### Which of the crystals that contain selenium reaches the wanted minimum direct gap

Target: a minimum direct gap of 4.34 eV ± 0.07 eV, among 13 crystals that contain selenium. Each minimum direct gap is calculated individually with DD-r2SCANH in the unnamed code. The geometries used here were relaxed with r2SCAN in a separate step. The candidates and their known mean atomic masses are listed here.

| candidate | mean atomic mass (u) |
|---|---|
| HfSe2 (I-42d) | 112.1 |
| SnSe2 (I-42d) | 92.2 |
| LiInSeS (I2_12_12_1) | 58.2 |
| LiGaSeS (I2_12_12_1) | 46.9 |
| Ge3Se4O2 (P1) | 62.9 |
| MgCd2Se3 (Cc) | 81.0 |
| MgSe (rock salt) | 51.6 |
| BeCd2Se3 (Cc) | 78.5 |
| Mg4BeSe5 (I-4) | 50.1 |
| BeCd4Se5 (I-4) | 85.4 |
| GeSe2 (I-42d) | 76.9 |
| ZrSe2 (I-42d) | 83.1 |
| Zn4BeSe5 (I-4) | 66.5 |

Among crystals that contain selenium, a higher mean atomic mass has mostly gone with a smaller minimum direct gap in earlier results. The search uses this to pick candidates.

The first candidate is GeSe2, with a minimum direct gap of 3.09 eV. Since the value is too low, we choose LiGaSeS, whose mean atomic mass is lower at 46.9 u. The result is 4.36 eV. The search therefore ends here, with this crystal as the one sought.